The task is to find, among 14 crystals that contain cadmium, a crystal whose effective electron mass is 0.48 mₑ within 0.01 mₑ. I run PBE+D4 in CP2K for one candidate after another. For each candidate, the band gap is known from earlier work, and I collect the values in the following table.

```
candidate,structure,band gap (eV)
Zn3CdO4,Amm2,0.37
MgCdS2,R-3m,1.40
Cd2SeS,P-4m2,0.74
Cd4SeS3,P-43m,0.89
Zn2Cd4Te4SeS,C2,0.55
CdTe,wurtzite,0.73
MgZn2CdO4,Amm2,0.72
Mg3CdSe2S2,Cm,2.23
Cd4Se3S,P-43m,0.64
CaCdCl4,P2/m,3.72
Zn2CdSe2S,I-4m2,1.05
MgZn3CdTe5,R3m,0.92
Zn3CdHgTe5,Cm,0.53
Mg4Zn3CdTe8,R3m,1.18
```

I choose the candidates using a trend from earlier results: among crystals that contain cadmium, the effective electron mass is mostly larger where the band gap is larger. The first candidate is Zn2CdSe2S, and its effective electron mass comes out as 0.10 mₑ. Since the value is too low, I move to CaCdCl4, whose band gap is larger at 3.72 eV. The result is 0.48 mₑ. This is the crystal I was looking for, so the search ends after two runs.